Target: a surface energy of 0.8 J/m², within 0.1 J/m², among 12 films with (10-10) faces. Candidates are calculated sequentially with PBE in Quantum ESPRESSO.

Earlier calculations give the following values of mean nearest-neighbour distance for the candidates.

| candidate | crystal structure | film | mean nearest-neighbour distance (Å) |
|---|---|---|---|
| FeNi(10-10) | R-3m | 4.4 Å | 2.413 |
| La3ScIn2(10-10) | P-3m1 | 19.2 Å | 3.257 |
| ZrHfC2(10-10) | R-3m | 5.7 Å | 2.141 |
| Sc2AlN3(10-10) | P-3m1 | 5.4 Å | 1.943 |
| Sc2Al(10-10) | P6_3/mmc | 12.7 Å | 2.879 |
| NbMnP2(10-10) | P-3m1 | 5.7 Å | 2.393 |
| Sc2Pb(10-10) | P6_3/mmc | 17.8 Å | 3.008 |
| Ti2CN(10-10) | P-3m1 | 5.2 Å | 2.054 |
| BP(10-10) | wurtzite | 16.6 Å | 1.935 |
| TaSiC2(10-10) | P6_3mc | 11.1 Å | 1.928 |
| AlP(10-10) | wurtzite | 13.5 Å | 2.346 |
| PdTe2(10-10) | CdI2 type | 10.6 Å | 2.680 |

The choice of candidate is guided by earlier results for films with (10-10) faces: in these, the mean nearest-neighbour distance and surface energy mostly move in opposite directions, so a larger mean nearest-neighbour distance points to a lower surface energy. The search starts with Ti2CN(10-10). Its surface energy comes out at 2.3 J/m². Since the value is too high, Sc2Al(10-10) is tried next because of its larger mean nearest-neighbour distance of 2.879 Å. Its result is 1.4 J/m². As the value exceeds the target, a crystal with a larger mean nearest-neighbour distance is chosen next. This is La3ScIn2(10-10), at 3.257 Å, and the result is 0.8 J/m². That matches the target within the tolerance, and the search stops.